We looked for the biaxial strain in the (001) plane that brings the minimum direct gap of ZrHf3O8 (P-4m2) to 5.18 eV (tolerance 0.01 eV), calculating with r2SCAN in GPAW. Calculations can only be run at the following settings: -3, -2, -1 and 0 %.

A first calculation at 0 % yields 4.96 eV. Starting from an extreme setting gave a value below the target. That leaves only the settings on one side, and −2 % comes next, at 5.11 eV. The last two points, joined by a straight line, meet the target at about −2.9 %. We used −3 %, the nearest setting, which gives 5.17 eV. That is within the tolerance of the target, so the search stops here.